Calculations with PBE+D4 in CP2K 2026.2 are run on 10 crystals that contain sulfur in turn. The aim is an effective electron mass of 0.064 mₑ. The tolerance is 0.006 mₑ. The structures used here come from a prior relaxation with PBEsol.

Earlier calculations provide the starting data. The table lists the minimum direct gap for each candidate.

| candidate | minimum direct gap (eV) |
|---|---|
| Zn4TeSe2S (Pm) | 0.813 |
| Cd6TeSe2S3 (Cm) | 0.513 |
| Al2Cu2SeS3 (C2) | 1.456 |
| ZnHgS2 (P3m1) | 0.304 |
| MgCd4Se4S (Imm2) | 0.939 |
| ZnGa2S4 (I-4) | 2.413 |
| BiSbS3 (Cc) | 0.996 |
| Mg3Zn5SeS7 (P3m1) | 1.727 |
| Zn2HgSeS2 (Imm2) | 0.617 |
| Zn5SeS4 (R3m) | 1.633 |

In earlier results for crystals that contain sulfur, the minimum direct gap and the effective electron mass mostly rise together. Candidates with a larger minimum direct gap are therefore expected to have a larger effective electron mass. This guides the choice.

1. The search begins with Mg3Zn5SeS7, which gives an effective electron mass of 0.188 mₑ.
2. This result is too high. The next candidate therefore has a smaller minimum direct gap. It is MgCd4Se4S, with a minimum direct gap of 0.939 eV. Its result is 0.098 mₑ.
3. The last two results define a straight line in minimum direct gap. This line meets the target near 0.641 eV. Zn2HgSeS2 is nearest to that, at 0.617 eV, and gives 0.088 mₑ.
4. The result lies above the target. The search moves to a smaller minimum direct gap. The next candidate is Cd6TeSe2S3, with 0.513 eV. It yields 0.085 mₑ.
5. The value exceeds the target. A crystal with a smaller minimum direct gap is chosen next: ZnHgS2, at 0.304 eV. It gives 0.062 mₑ.

Its result matches the target of 0.064 mₑ within the tolerance. This crystal is the one sought.